I wanted to find the biaxial strain in the (0001) plane at which the density of WMo7N8 (P-6m2) reaches 9.912 g/cm³, within 0.020 g/cm³, using PET-OMat-S calculations in UPET 0.3.1. Calculations can be carried out at -0.8, 0, +0.8 and +1.6 % and at no other setting.

I started at −0.8 % and obtained 10.035 g/cm³. So far the result is too high. It is known that stretching a crystal usually lowers its density. On that basis I continued with +0.8 %, which gave 9.808 g/cm³. A straight line through the last two runs reaches the target at about +0.07 %. The nearest available setting is 0 %, which gave 9.920 g/cm³. The result lies within the tolerance of the target, so no further runs are needed.